We search 9 crystals that contain sulfur for a band gap of 1.42 eV, within 0.10 eV, calculating one candidate at a time with EV93 in VASP. Before these calculations, we relax the crystal structures with a different method, HSE06. We already know the mean atomic mass of every candidate, so we list it here:

| candidate | mean atomic mass (u) |
|---|---|
| Li2SeC2SN2 (Pm) | 22.12 |
| CuInS2 (I-42d) | 60.62 |
| AlAgS2 (I-42d) | 49.74 |
| AlGaAg2S4 (P222_1) | 55.09 |
| AgGaS2 (I-42d) | 60.43 |
| Cu2SiS3 (Cmc2_1) | 41.89 |
| Zn3HgS4 (P3m1) | 65.62 |
| Sc4ZnAs4S (R3m) | 57.70 |
| Li2SeC2SN2 (P1) | 22.12 |

For crystals that contain sulfur, earlier results tell us something useful: when the mean atomic mass is higher, the band gap is mostly smaller. So we let the mean atomic mass steer the search.

Our first calculation, for Sc4ZnAs4S, gives a band gap of 1.61 eV. Since we're above the target, we try AgGaS2, with its higher mean atomic mass of 60.43 u. It gives 1.68 eV. The result for AgGaS2 moves away from the target, against the rule of thumb, so mean atomic mass is not all that matters. We keep searching. Since we're above the target, we try Zn3HgS4, with its higher mean atomic mass of 65.62 u. It gives 1.47 eV. That matches what we want, so this crystal is our answer.